The aim was an effective hole mass of 0.835 mₑ for CaTiPb2O6 (P4mm), with a tolerance of 0.006 mₑ, reached by varying the biaxial strain in the (001) plane. All runs were done in GPAW at the GLLB-SC level. The geometries used here came from an earlier relaxation with r2SCAN. Runs were available for -0.75, 0, +0.75 and +1.5 %, and only for these.

The search began at 0 %, which gave 0.866 mₑ. Since the result was too high and a single run gave no direction, a second run followed at -0.75 %. The result was 0.838 mₑ. The search ended here, since the result was within the tolerance.